The question is at which biaxial strain in the (001) plane the density of Y5Ni2Bi (I4/mcm) reaches 6.53 g/cm³, within 0.01 g/cm³. I answered it with PBEsol calculations in VASP 6.6.1. The settings available are -2.4, -1.2, 0, +1.2 and +2.4 %. No other values can be run.

Starting at 0 %, the run gives 6.65 g/cm³. At this point the result is too high. The physics helps here: stretching a crystal usually lowers its density. So +2.4 % is the sensible next step, and it returns 6.53 g/cm³. That meets the target within the tolerance, and the search ends here.